Finding a crystal with a wanted effective hole mass among crystals that contain zirconium

The question is which of 12 crystals that contain zirconium reaches an effective hole mass of 1.157 mₑ, with a tolerance of 0.020 mₑ. r2SCAN+D3(BJ) calculations in GPAW test one candidate at a time. Earlier calculations give the band gap of each candidate, as listed below.

```
candidate	structure	band gap (eV)
ZrPtS4	P2/m	0.9
ZrS2	CdI2 type	1.2
ZrHfS4	P3m1	1.3
Zr2Hf3S10	C2/m	1.2
ZrHf4Se10	C2/m	0.7
Zr2PtS6	P-31m	1.4
ZrMo2O8	C2/m	3.3
ZrSnSe3S	P3m1	0.9
ZrHfSe4	P2/c	0.7
Zr2HfSnS8	Cm	1.0
ZrS2	P6_3mc	1.3
ZrHfS4	C2/m	1.2
```

Earlier results for crystals that contain zirconium link band gap and effective hole mass: where the band gap is larger, the effective hole mass is mostly larger. This rule guides the search.

1. The first calculation, for ZrPtS4, gives 0.632 mₑ.
2. The value falls short, so the next candidate has a larger band gap: Zr2PtS6 (1.4 eV), giving 1.079 mₑ.
3. The result is too low. Next is ZrMo2O8, whose band gap is larger at 3.3 eV, and it gives 2.241 mₑ.

Going by the results so far and the rule that guided the search, the wanted crystal should have a band gap between 1.4 eV and 3.3 eV. None of the untried candidates lies in that range, so the search ends here. The closest result came from Zr2PtS6, with 1.079 mₑ.